Finding the pressure that gives CuInS2 (I-42d) a desired change in volume per atom

Suppose we need the change in volume per atom of CuInS2 (I-42d) to be −7.02 %, within 0.20 %. Calculations with r2SCAN in VASP 6.6.1 tell us which pressure achieves this. Calculations are available only at the following settings: 1.5, 3, 4.5 and 6 GPa.

The first run, at 4.5 GPa, gives −5.43 %. The value is above the target, but a single run does not show the direction, so we try 1.5 GPa next and obtain −1.99 %. Following a straight line through the previous two results leads to about 5.9 GPa, so the next run is at 6 GPa. It gives −6.89 %. This is within the tolerance, so the search ends here after three runs.